### Selecting a crystal by formation energy from crystals of 5 elements

This section looks among 11 crystals of 5 elements for one whose formation energy lies within 0.1000 eV/atom of -2.2695 eV/atom. Each candidate was calculated in turn with PBEsol in VASP. Earlier calculations give the volume per atom for every candidate, as shown below.

```
candidate               volume per atom (Å³)
NaLiTa3MnO8 (R3m)                      11.95
Zn3AlGa2In3O12 (Cm)                    11.55
Ba2SrSi6N2O12 (P3)                     13.32
KNaMn2Fe2As4 (Cmm2)                    18.27
BaSrHfNbO6 (F-43m)                     13.66
ZrHfSiGeS2 (P-4m2)                     16.69
TiSiGeSnO8 (Imm2)                       9.94
LuAl2CNO (R-3m)                        11.78
Ba3SrTaNbS9 (P3m1)                     26.60
Ba4Zr2HfPbO12 (I4/mmm)                 14.75
Cu4Hg2GeSnTe8 (Amm2)                   28.80
```

Earlier results for crystals of 5 elements show that those with a larger volume per atom mostly have a higher formation energy, and I used this to guide the choice.

A first calculation for Zn3AlGa2In3O12 gave -1.8665 eV/atom. To bring the value down, I chose TiSiGeSnO8, whose volume per atom is smaller at 9.94 Å³. Its result was -2.3050 eV/atom. That places the crystal within the tolerance, and the search among the candidates ended there.